For Ge2Se3S (C2) we seek the strain along [001] under uniaxial stress that brings its density to 4.054 g/cm³, allowing a tolerance of 0.004 g/cm³. The calculations are run with PBE in CP2K. We are restricted to the settings -1.6, -0.8, 0, +0.8 and +1.6 %, since runs are possible at these and at no others.

We begin at 0 % and obtain 4.029 g/cm³.

As the current value is too low and stretching a crystal usually lowers its density, the search moves to -1.6 %. This gives 4.073 g/cm³.

The straight line through the last pair of points crosses the target at about -0.91 %, so the next run is at -0.8 %, the nearest setting. It yields 4.051 g/cm³.

This is within the tolerance, so the search stops here.